A target electron affinity among films with (11-20) faces

The search covers 10 films with (11-20) faces. The goal is an electron affinity within 0.07 eV of 4.22 eV, computed with PBEsol in SIESTA 5.4.2 for one candidate after another. All structures were taken from an earlier relaxation with r2SCAN. Each candidate's band gap is already available from earlier calculations, as shown here.

\begin{tabular}{lrrr}
\hline
candidate & crystal structure & film & band gap (eV) \\
\hline
Al2SbP(11-20) & P3m1 & 10.2 Å & 1.0 \\
Ge3Sn(11-20) & R3m & 6.3 Å, H-capped & 1.2 \\
Ga4BSb2As3(11-20) & R3m & 8.0 Å & 0.6 \\
Sn3TeSeS(11-20) & P3m1 & 6.4 Å & 0.6 \\
ScInO3(11-20) & P3m1 & 8.4 Å & 2.1 \\
SiC(11-20) & wurtzite & 9.2 Å, H-capped & 2.7 \\
NaS(11-20) & P6\_3/mmc & 4.5 Å & 1.8 \\
Zn4HgTe5(11-20) & R3m & 8.7 Å & 1.7 \\
ZnSe(11-20) & wurtzite & 6.1 Å & 2.6 \\
Al3GaBiAs3(11-20) & R3m & 10.3 Å & 0.4 \\
\hline
\end{tabular}

Earlier results for films with (11-20) faces show that those with a larger band gap mostly have a smaller electron affinity. This guides the choice. The search starts with NaS(11-20), which yields 1.72 eV. The value is too low. Moving to a smaller band gap, we take Al3GaBiAs3(11-20), whose band gap is 0.4 eV, and obtain 4.19 eV. This is the crystal the search was looking for. It took two runs.